Using UPET with PET-OMat-S+D3(BJ), runs at several values of the biaxial strain in the (10-10) plane are made until the mean nearest-neighbour distance of In2S3 (R-3c) is within 0.0030 Å of 2.5554 Å. Runs are available only at the following settings: -1, 0, +1 and +2 %.

A first run at 0 % yields 2.5619 Å.

At this point the value is too high. We know that stretching a crystal usually moves its atoms apart. Following that, the next choice is -1 %, and the result is 2.5477 Å.

No setting meets the tolerance. The target of 2.5554 Å lies between the results for -1 % and 0 %, but neither is close enough. The closest is 0 %, with 2.5619 Å. A straight line between the two results reaches 2.5554 Å at about -0.5 %.